**Screening crystals that contain aluminium for a target mean nearest-neighbour distance**

We search 13 crystals that contain aluminium for one with a mean nearest-neighbour distance of 2.5626 Å, give or take 0.0300 Å, running MACE-MPA-0 in MACE 0.3.16 for one candidate at a time. For guidance we list the known mean atomic mass of each candidate:

```
candidate	structure	mean atomic mass (u)
Al7BN8	P3m1	19
Ta3AlC4	C2/m	77
AlFeCoNi	P4mm	50
Al4Ni2CuIr	Pmm2	60
AlIn3As4	Pmm2	84
AlIn4N5	R-3m	56
TiTaAl10	R-3	42
VMn2Al	P4_2/mmc	47
Al2GaInAs3N	Amm2	60
Al2CuPt	P2_1	78
AlNO4	P3_121	17
Al3CoNi2	P-3m1	43
Sc2AlInN4	P3m1	36
```

For crystals that contain aluminium, earlier results link a higher mean atomic mass to a larger mean nearest-neighbour distance in most cases. That guides which candidate comes next.

The calculation for AlFeCoNi, our first pick, gives 2.4638 Å.

Below target, so a higher mean atomic mass is next: Al4Ni2CuIr (60 u) gives 2.4993 Å.

We fit a straight line to the last two results and find a mean atomic mass of about 78 u. Among the rest, Al2CuPt (78 u) is nearest. It gives 2.5457 Å.

This crystal is the one the search looks for, so it stops here.